Unnamed-code calculations with PBEsol guide the search. The target is a strain normal to the plane of 2.74 % for CrAg6GeS8 (Pm), within 0.30 %. We vary the biaxial strain in the (010) plane. The runs exist for -2, -1, +1 and +2 %, and for no other settings.

The first run, at -1 %, gives 1.43 %. Our current result is too low. Because a crystal that is stretched in a plane usually gets thinner across it, we choose -2 % next. That run gives 2.83 %. That is close enough to 2.74 %, and we stop here after two runs. We interpolate between the runs. Exactly 2.74 % comes at about -1.94 %.